The aim is to find the strain along [110] under uniaxial stress at which BP (zinc blende) has a density of 2.888 g/cm³ (within 0.004 g/cm³), using optPBE-vdW calculations carried out with VASP 6.6.1. Runs are restricted to -2, -1, 0, +1 and +2 %.

The search begins at -2 %, where the result is 2.966 g/cm³. The value obtained so far is too high. Since stretching a crystal usually lowers its density, the next run uses 0 %, which gives 2.920 g/cm³. From a straight line through the two most recent results, the target should be met at roughly +1.4 %. At +1 %, the nearest available setting, the result is 2.897 g/cm³. A further step in the same direction, to +2 %, gives 2.875 g/cm³. For the neighbouring settings +1 % and +2 %, the results lie on either side of 2.888 g/cm³, yet neither is close enough. The search therefore ends without a match. The nearest result, 2.897 g/cm³, belongs to +1 %, and a linear estimate puts the target at about +1.4 %.

The table below collects every run from the preceding text, in the order of execution.

```
strain (%),density (g/cm³)
-2,2.966
0,2.920
1,2.897
2,2.875
```